## Setting the volume per atom of CdTe (zinc blende) by variation of share of Te replaced by Se

A search was made for the share of Te replaced by Se that brought the volume per atom of CdTe (zinc blende) to 30.7 Å³, within 0.3 Å³, using calculations with bond-order in LAMMPS. The calculations were restricted to 0, 25, 50, 75 and 100 %, and no other settings were available.

The first run, at 75 %, gave 29.1 Å³. The result fell short of the target. With only one run, the direction of change was not yet known, so a further run was made at 100 %, which gave 27.6 Å³. Drawing a straight line through the two most recent results gave an estimate of about 48 %. At 50 %, the nearest setting available, the value was 30.6 Å³. The value was within the tolerance, so the search concluded after three runs.